Which of these 14 crystals that contain antimony has an effective hole mass of 3.770 mₑ, give or take 0.040 mₑ? We go through them one by one, computing the effective hole mass with PBEsol in SIESTA.

Here is the band gap for each candidate, taken from earlier calculations:

\begin{tabular}{lrr}
\hline
candidate & structure & band gap (eV) \\
\hline
Al4SbAs2P & Cm & 0.848 \\
Al3SbAs2 & I-4m2 & 1.147 \\
Rb2AgSbBr6 & Fm-3m & 0.661 \\
PbSbAsO6 & P-31c & 1.972 \\
ScSbSe3 & R3m & 0.650 \\
LiSbTe2 & R-3m & 0.698 \\
Na6SbAsO8 & P23 & 2.493 \\
Al5Sb4As & Cm & 1.061 \\
Al3Ga2Sb4As & Imm2 & 0.471 \\
Al2GaSb3 & P3m1 & 0.564 \\
Li2Zn2SbP & P-4m2 & 0.362 \\
K4AgAuBiSb & Cm & 1.017 \\
Al2SbAs & P3m1 & 0.376 \\
Al2Ga3Sb2As2P & Cm & 0.519 \\
\hline
\end{tabular}

What guides the choice is a trend in earlier results for crystals that contain antimony: where the band gap is larger, the effective hole mass is mostly larger too. Beginning with K4AgAuBiSb, we get an effective hole mass of 1.190 mₑ. Since that is too low, PbSbAsO6, with a larger band gap of 1.972 eV, is next. Result: 0.651 mₑ. That went the wrong way: PbSbAsO6 takes us further from the target, which shows the band gap alone doesn't decide it. We keep going. We're below the target, so we pick Na6SbAsO8, whose band gap of 2.493 eV is larger. That gives 3.784 mₑ. So the search stops here, since this crystal is the one we were after, found after three runs.